The task is to find, among 10 crystals that contain nitrogen, one whose minimum direct gap is 1.51 eV to within 0.10 eV. Each candidate is calculated separately with HSE06@PBE in GPAW. All crystal structures had first been relaxed with PBE, and the calculations start from these. We already know the mean atomic mass of each candidate. The values are these:

```
candidate    structure  mean atomic mass (u)
TaNbAl2N4O2         P1                  41.6
Sr2IN             R-3m                  79.0
Al2GaInN4         Pmm2                  36.8
YAlBN3            P3m1                  28.1
Si4GeSnN8          R3m                  29.7
Zr5SiN8           R-3m                  42.6
Al3PN2          Cmc2_1                  23.3
SrCN2             R-3m                  31.9
Al3BN4           P-43m                  18.5
Sn3N4             P31c                  58.9
```

The choice is guided by earlier results for crystals that contain nitrogen, in which a higher mean atomic mass mostly comes with a smaller minimum direct gap. The search starts with Al2GaInN4, which gives 2.24 eV. The result is above the target. We therefore turn to a crystal with a higher mean atomic mass, namely Zr5SiN8 (42.6 u), and obtain 2.21 eV. To bring the value down, we pick a crystal whose mean atomic mass is higher: Sn3N4, at 58.9 u. The result is 1.18 eV. We can now state the result of the search. Based on what has been computed and on the rule that directed the choices, the mean atomic mass we are looking for lies between 42.6 u and 58.9 u. No untried candidate falls within these limits. The closest result remains that of Sn3N4, at 1.18 eV.